**The share of O replaced by F at which SnO2 (Pbcn) reaches a target maximum gap near the Fermi level**

The question here is which share of O replaced by F sets the maximum gap near the Fermi level of SnO2 (Pbcn) to 0.79 eV, within 0.04 eV, and we answer it with PBEsol calculations in the unnamed code. Only the settings 0, 3.12, 6.25 and 12.5 % are open to calculation.

At 12.5 %, the first run yields 0.36 eV. A first result below the target at the outermost setting leaves only one direction open. The search therefore turns to 6.25 % and finds 0.78 eV. With this value inside the tolerance, no further run is needed.